The aim is to find the strain along [001] under uniaxial stress at which MnFeNi2 (Pmmm) has a net spin moment per atom of 1.815 μB (within 0.006 μB), using PBE calculations carried out with VASP. Only the settings -3.6, -2.4, -1.2 and 0 % were accessible in the calculations.

Starting at 0 %, the calculation yields 1.879 μB. At the outermost setting the value already exceeded the target, which leaves settings on one side only. Of these, −1.2 % is run next, with a result of 1.855 μB. Next, −3.6 % is chosen as the available setting nearest to −3.2 %, where a straight line through the last two results meets the target. It gives 1.767 μB. Joining the last two runs by a straight line gives an estimate of about −2.3 %, and the closest setting that can be used, −2.4 %, gives 1.817 μB. The result meets the target of 1.815 μB within the tolerance, which ends the search.